## Identifying a crystal with the target band gap among crystals that contain carbon

The aim is to find, among 8 crystals that contain carbon, a crystal whose band gap is within 0.1 eV of 2.3 eV. Each candidate is calculated in turn with PBE+D3 in GPAW. The structures had been relaxed with PBE before these calculations. The known mean atomic mass of the candidates is as follows:

| candidate | structure | mean atomic mass (u) |
|---|---|---|
| Si5GeC4 | I-4 | 26.1 |
| GePb3C2 | P2_1 | 119.7 |
| Si5SnC6 | P3m1 | 27.6 |
| SiC | P6_3mc | 20.0 |
| GeSn5C4 | I-4 | 71.4 |
| GeSnC14 | P-4m2 | 22.5 |
| GeSn2C | P-4m2 | 80.5 |
| GePb3C2 | P3m1 | 119.7 |

Among crystals that contain carbon, a higher mean atomic mass has mostly gone with a smaller band gap in earlier results. The choice is guided by this.

The first candidate, GeSn5C4, gives 0.2 eV.

Too low. The next candidate has a lower mean atomic mass: SiC, at 20.0 u, gives 2.3 eV.

This is the crystal sought, and the search ends.